This section looks for a crystal among 13 crystals of space group Cm whose minimum direct gap is 0.953 eV, within 0.100 eV. Candidates are calculated one after another with PBEsol in SIESTA 5.4.2.

Listed below is the volume per atom of the candidates, as found in earlier calculations.

```
candidate   volume per atom (Å³)
Cs2IBrO6                   18.65
Si3Ge3Sn2                  24.87
Sc2GaInO6                  11.89
AlIn3O6                    12.88
AlBN2                       8.68
AlGaAsP                    21.79
AlGa3AsP3                  21.17
GeSnTe2                    28.99
HfTi3O8                    12.48
Al2AsN                     15.62
Mg6Te3SeS2                 28.61
Al4SbAs2P                  23.96
Rb3TaNb2O9                 13.22
```

The choice of candidates follows a pattern seen in earlier results for crystals of space group Cm: a larger volume per atom mostly comes with a smaller minimum direct gap.

The search begins with Si3Ge3Sn2, which gives 0.207 eV. Since the value is below the target, a candidate with a smaller volume per atom is chosen: Cs2IBrO6, at 18.65 Å³. Its result is 2.293 eV. The last two results, joined by a straight line, point to a volume per atom near 22.65 Å³. Next is AlGaAsP, whose volume per atom of 21.79 Å³ is the closest remaining. The result is 1.515 eV. Drawing a straight line through the last two points, the target lies near a volume per atom of 24.06 Å³. The closest candidate left is Al4SbAs2P, at 23.96 Å³, with a result of 0.982 eV. Here the search is complete. This is the crystal that matches 0.953 eV.